# Matching a required minimum optical phonon frequency within crystals of space group Imm2

Which of 12 crystals of space group Imm2 has a minimum optical phonon frequency of 146 cm⁻¹, within 6 cm⁻¹? Minimum optical phonon frequency is calculated for one candidate at a time with PET-OMat-S in UPET 0.3.1. The bulk modulus of each candidate is known from earlier calculations:

| candidate | bulk modulus (GPa) |
|---|---|
| Al2GaP2N | 99.8 |
| Ta2Nb2MoC5 | 301.3 |
| B5As2N3 | 197.2 |
| GaIn2Sb2As | 42.2 |
| Zn3TeSeS | 54.1 |
| Mn2HgS3 | 54.7 |
| Si2Ge3SnN8 | 221.1 |
| Ta5NbN6 | 310.3 |
| GeSnPb | 36.1 |
| BeHg2Te3 | 38.9 |
| W3MoSi7Ge | 204.8 |
| Ga2InSb3 | 41.4 |

Among crystals of space group Imm2, a higher bulk modulus has mostly gone with a higher minimum optical phonon frequency in earlier results, and the search uses this. Ta2Nb2MoC5 is calculated first. Result: 64 cm⁻¹. Below target. A candidate with a higher bulk modulus is taken: Ta5NbN6, bulk modulus = 310.3 GPa, giving 150 cm⁻¹. The crystal sought has been found, after two runs.